The question is which of 11 crystals of four elements has a longitudinal speed of sound of 6.108 km/s, within 0.100 km/s. The longitudinal speed of sound was calculated for one candidate at a time, with PET-OMat-S in UPET 0.3.1. The mean atomic mass is already known for all candidates:

| candidate | mean atomic mass (u) |
|---|---|
| MgHfTlAg (F-43m) | 129 |
| NbSnPbC (P3m1) | 108 |
| Ge2SnTe2Se (P-3m1) | 100 |
| GaInBN3 (Imm2) | 40 |
| Ti2VWO8 (C2/m) | 38 |
| Al6Sb2As3P (Pm) | 55 |
| YScInN3 (C2/m) | 48 |
| TiGaNiRu (P4mm) | 69 |
| LaNdAl2Si2 (Imm2) | 66 |
| Al3Ga2Sb3As2 (R3m) | 74 |
| Ba2HfTiO6 (P4mm) | 60 |

Among crystals of four elements, a higher mean atomic mass has generally gone together with a lower longitudinal speed of sound in earlier results. The selection here is guided accordingly.

Starting with NbSnPbC, the result is 3.375 km/s. That is too low, so the next candidate should have a lower mean atomic mass: Ba2HfTiO6, at 60 u. It gave 6.060 km/s. This crystal is accordingly the one that was being looked for, and no further candidates need to be examined.